Finding the share of Ba replaced by Sr that gives Ba5Ta2Nb2O15 (P-3m1) its desired mean nearest-neighbour distance

Calculations with r2SCAN, performed in the unnamed code, are used to locate the share of Ba replaced by Sr at which Ba5Ta2Nb2O15 (P-3m1) has a mean nearest-neighbour distance of 2.0781 Å, within 0.0020 Å. Calculations are available only at the following settings: 0, 40, 60, 80 and 100 %.

Starting at 60 % gives a value of 2.0692 Å. Too low, then, though one run cannot tell which way to adjust. A second run at 100 % produces 2.0546 Å.

On a linear estimate from the last two runs, the target lies near 36 %. The nearest setting on offer is 40 %, with a result of 2.0785 Å. The result falls within the tolerance, which concludes the search.

All runs mentioned in the preceding account appear in the table below, listed in the order in which they were performed.

| share replaced (%) | mean nearest-neighbour distance (Å) |
|---|---|
| 60 | 2.0692 |
| 100 | 2.0546 |
| 40 | 2.0785 |